Picking one of the crystals that contain hafnium by its formation energy

Among 11 crystals that contain hafnium, which one has a formation energy close to -1.47 eV/atom? We accept anything within 0.07 eV/atom. Each run is a PBEsol calculation in VASP 6.6.1. The table below lists the mean nearest-neighbour distance for each candidate. These values come from earlier calculations.

```json
[
  {"candidate": "BaHf2PbO6", "structure": "Pmm2", "mean nearest-neighbour distance (Å)": 2.18},
  {"candidate": "HfFe2O4", "structure": "spinel", "mean nearest-neighbour distance (Å)": 2.00},
  {"candidate": "Hf5WN6", "structure": "P4/mmm", "mean nearest-neighbour distance (Å)": 2.21},
  {"candidate": "HfTi3B8", "structure": "P6/mmm", "mean nearest-neighbour distance (Å)": 1.95},
  {"candidate": "HfSnO3", "structure": "R3m", "mean nearest-neighbour distance (Å)": 2.06},
  {"candidate": "HfIn2GeO7", "structure": "Cm", "mean nearest-neighbour distance (Å)": 1.89},
  {"candidate": "Zr2HfSe6", "structure": "P-3m1", "mean nearest-neighbour distance (Å)": 2.76},
  {"candidate": "Hf3AlN", "structure": "Cmcm", "mean nearest-neighbour distance (Å)": 2.35},
  {"candidate": "BaCaHfSnO6", "structure": "F-43m", "mean nearest-neighbour distance (Å)": 2.22},
  {"candidate": "Hf3VSi4Ge4", "structure": "C222", "mean nearest-neighbour distance (Å)": 2.60},
  {"candidate": "HfGeO4", "structure": "I-4m2", "mean nearest-neighbour distance (Å)": 1.93}
]
```

Earlier results give us a hint for crystals that contain hafnium. Those with a larger mean nearest-neighbour distance mostly have a higher formation energy as well. We let this guide the choice.

1. First up is BaCaHfSnO6, which gives -2.85 eV/atom.
2. Too low. We move to Hf3VSi4Ge4, whose mean nearest-neighbour distance is larger at 2.60 Å. That gives -0.50 eV/atom.
3. Use the last two results for a linear estimate. It gives a mean nearest-neighbour distance near 2.44 Å. The best match left is Hf3AlN, at 2.35 Å, which gives -1.06 eV/atom.

Look at the window first. By our rule and the results, the mean nearest-neighbour distance we want sits between 2.22 Å and 2.35 Å. Now look at what is left to try. Nothing untried lands between those two values. The nearest result came from Hf3AlN, with -1.06 eV/atom.